Which of 9 crystals that contain scandium has a minimum direct gap of 3.7 eV, within 0.1 eV? I calculate the minimum direct gap with PBE in GPAW, one candidate at a time.

For each candidate, the formation energy from earlier calculations is:

\begin{tabular}{lrr}
\hline
candidate & structure & formation energy (eV/atom) \\
\hline
La2LuScO6 & P3m1 & -3.3287 \\
LaScTa2O8 & C2 & -3.1174 \\
ScNbO4 & Cmmm & -3.0467 \\
LaSc2BiO6 & I-42m & -2.8361 \\
Sc4AlN5 & C2/m & -1.7018 \\
LaY2ScO6 & R3 & -3.4847 \\
ScTaPb2O6 & Amm2 & -2.3333 \\
ScBiO3 & R3m & -2.3266 \\
ScGaO3 & R3m & -2.4519 \\
\hline
\end{tabular}

The choice follows what earlier results show for crystals that contain scandium, namely that the minimum direct gap tends to fall as the formation energy rises.

The first candidate is ScNbO4, with a minimum direct gap of 2.2 eV.

Too low, so I move to a lower formation energy and pick LaY2ScO6 (-3.4847 eV/atom). The result is 4.5 eV.

The straight line through the last two results crosses the target at a formation energy near -3.3324 eV/atom. The nearest candidate still open is La2LuScO6, with -3.3287 eV/atom, and its result is 3.7 eV.

This is the crystal I was looking for, so the search ends here.